Which of the crystals of three elements has the wanted formation energy: work so far

Which of the 12 crystals of three elements reaches a formation energy of -0.8191 eV/atom, within 0.1000 eV/atom? We answer this by calculating candidates one at a time with HSE06 in VASP. Previous calculations supply the mean nearest-neighbour distance of each candidate. They are summarised in the following table.

| candidate | mean nearest-neighbour distance (Å) |
|---|---|
| VAgO3 (R-3) | 1.85 |
| ZrGeO4 (I4_1/a) | 1.83 |
| RhSbS (P2_13) | 2.46 |
| Zn2SnO4 (Cmmm) | 1.96 |
| GaCuS2 (I-42d) | 2.30 |
| Ga4Sb3P (P-43m) | 2.51 |
| Ba2ZrO4 (I4/mmm) | 2.25 |
| MgZn3Se4 (P-4m2) | 2.48 |
| CdGeAs2 (I-42d) | 2.50 |
| CdSnSb2 (I-42d) | 2.83 |
| KGaO2 (R-3m) | 2.19 |
| ZnSnO3 (Amm2) | 1.96 |

A useful guide comes from earlier results for crystals of three elements: where the mean nearest-neighbour distance is larger, the formation energy is mostly higher as well. We started with ZrGeO4, which gives -2.7234 eV/atom. The target lies higher, so we went to a crystal with a larger mean nearest-neighbour distance: RhSbS, at 2.46 Å, which gives -0.7954 eV/atom. This is within the tolerance, so this crystal is the one sought.